**In search of the right share of Na replaced by Ag: the transverse speed of sound of NaLiS (half-Heusler)**

The aim here is to find the share of Na replaced by Ag at which NaLiS (half-Heusler) attains a transverse speed of sound of 2.13 km/s, to within 0.02 km/s. The answer comes from calculations with PBE, run in VASP. Within this study, a crystal can be computed at 0, 25, 50, 75 and 100 % only.

Starting at 25 % gives a value of 2.31 km/s.

The value exceeds the target. Since one point alone gives no direction, a further run follows at 50 %, yielding 2.17 km/s.

The step helped but fell short, so the setting is pushed on to 75 %, giving 2.12 km/s.

With this result inside the tolerance, the search is complete after three runs.

If the value is interpolated between runs, 2.13 km/s itself corresponds to roughly 70.0 %.